**Screening crystals that contain germanium by mean nearest-neighbour distance**

The question is which of 11 crystals that contain germanium has a mean nearest-neighbour distance of 2.771 Å, to within 0.030 Å. We answer it with MACE-MPA-0 calculations in MACE, one candidate at a time. The table below lists the mean atomic mass of each candidate, which is known beforehand.

| candidate | structure | mean atomic mass (u) |
|---|---|---|
| Co5PdSi5Ge | Pmm2 | 51 |
| Sr3GeTe | P3m1 | 93 |
| SiGe2C | Cm | 46 |
| Mn3Co2NiGe6 | Cmmm | 65 |
| Mg2Ge | antifluorite | 40 |
| CoNiSi4Ge2 | Pm | 47 |
| CuGe3TeSe3 | P4/mmm | 81 |
| SiGeS3O | P1 | 35 |
| Si2GeN4 | I-42d | 26 |
| GeF2 | Pnma | 37 |
| W3Si4Ge2 | C2/m | 90 |

In earlier results for crystals that contain germanium, the mean nearest-neighbour distance is mostly larger where the mean atomic mass is higher. This guides which candidate we examine next.

A first calculation for GeF2 gives 1.969 Å. Being below the target, this points to a crystal with a higher mean atomic mass, and CuGe3TeSe3, at 81 u, yields 2.775 Å. This crystal is the one sought, and the search ends.